Matching a wanted band gap across crystals that contain zirconium

The task is to find, among 11 crystals that contain zirconium, a crystal whose band gap is 4.5 eV within 0.2 eV. Each candidate is calculated in turn with HSE06, using VASP. The structures used here come from an earlier relaxation with PBEsol. Each candidate comes with its mean atomic mass, which is already known:

| candidate | structure | mean atomic mass (u) |
|---|---|---|
| BaMgZrTiO6 | F-43m | 40 |
| ZrSnPb2O6 | I4mm | 72 |
| ZrRu3N4 | Cmmm | 56 |
| BaSrZr2O6 | R3m | 50 |
| ZrSi3O8 | R3m | 25 |
| ZrPdSn | half-Heusler | 105 |
| SrCaZr2O6 | Amm2 | 41 |
| ZrTiO4 | P2_12_12 | 34 |
| SrZrTiPbO6 | P4mm | 53 |
| BaZrHfPbO6 | Pmmm | 71 |
| BaSrZr2O6 | Imm2 | 50 |

Guide for the search: in earlier results for crystals that contain zirconium, a higher mean atomic mass mostly came with a smaller band gap. We start with ZrSnPb2O6 and obtain 3.4 eV. The result is too low. With a lower mean atomic mass of 56 u, ZrRu3N4 is next and gives 0.0 eV. For ZrRu3N4, the result lies further from the target than before. This shows that the mean atomic mass does not determine everything. Since the value is too low, a crystal with a lower mean atomic mass is chosen next. This is ZrSi3O8, with 25 u, and it gives 6.1 eV. A straight line through the last two results puts the target at a mean atomic mass of about 33 u. Of the remaining candidates, ZrTiO4 comes nearest, at 34 u, and gives 4.4 eV. Its value matches the target of 4.5 eV within the tolerance, so this is the crystal we were looking for.